### Finding the biaxial strain in the (0001) plane that gives Ta2Nb2VC5 (R3m) the wanted mean nearest-neighbour distance

At which biaxial strain in the (0001) plane does the mean nearest-neighbour distance of Ta2Nb2VC5 (R3m) come to 2.190 Å, within 0.001 Å? Calculations with PBEsol in VASP answer this. You may choose from -0.75, 0, +0.75 and +1.5 %, and no other settings are possible.

The search begins at 0 %, which gives 2.180 Å. So far the result is too low, and it is known that stretching a crystal usually moves its atoms apart. The search therefore continues with +0.75 % and obtains 2.186 Å. Drawing a straight line through the last two results gives an estimate of about +1.25 %. We run at +1.5 %, the nearest available setting, and get 2.192 Å. In the end, neither +0.75 % nor +1.5 % gives a result within the tolerance, although 2.190 Å lies between their results and the two settings are neighbours. The closer one is +1.5 %, at 2.192 Å. A straight line through both results hits the target near +1.25 %.